At which biaxial strain in the (001) plane does the mean nearest-neighbour distance of AlP (zinc blende) reach 2.375 Å, within 0.001 Å? We answer this with PBEsol calculations in ABINIT 10.8.3. Runs are possible only at -2, -1, 0, +1 and +2 %.

We start at 0 %. The result is 2.368 Å. The last result is too low, and stretching a crystal usually moves its atoms apart. The next setting is +1 %. It yields 2.376 Å. The result meets the target of 2.375 Å within the tolerance. The search ends after two runs.